### Choice of the share of Mo replaced by W for a given mean nearest-neighbour distance of NbMo2 (CdI2 type)

The aim is to find the share of Mo replaced by W at which NbMo2 (CdI2 type) has a mean nearest-neighbour distance of 2.7271 Å, to within 0.0008 Å. Calculations use LDA in VASP 6.6.1. The choice of setting is limited to 0, 25, 50, 75 and 100 %.

At 50 %, the first run gives 2.7365 Å. The result exceeds the target. With one point the direction is unknown, so we try 0 %, which gives 2.7270 Å.

The target is met within the tolerance, and the search is complete. For exactly 2.7271 Å, interpolation between runs gives a setting of about 0.5 %.